SnSe2 (CdI2 type): strain along [1-100] under uniaxial stress required for a target band gap

Calculations with optB88-vdW in Quantum ESPRESSO 7.5 determine at which strain along [1-100] under uniaxial stress the band gap of SnSe2 (CdI2 type) reaches 0.466 eV within 0.009 eV. Prior to these calculations, the structures were relaxed with r2SCAN+D3(BJ). Runs exist for 0, +0.75, +1.5 and +2.25 % and for no other setting.

At 0 %, the first run yields 0.572 eV. The first run used an extreme setting and gave a value above the target, so only settings on one side remain. The next is +1.5 %, which gives 0.490 eV. A straight line through the last two runs reaches the target at about +1.94 %. The nearest available setting, +2.25 %, gives 0.447 eV. Neither +1.5 % nor +2.25 %, which are neighbours among the available settings, gives a result within tolerance, although the target 0.466 eV lies between their results. Of the two, +2.25 % is closer, with 0.447 eV. A linear estimate places the target at about +1.92 %.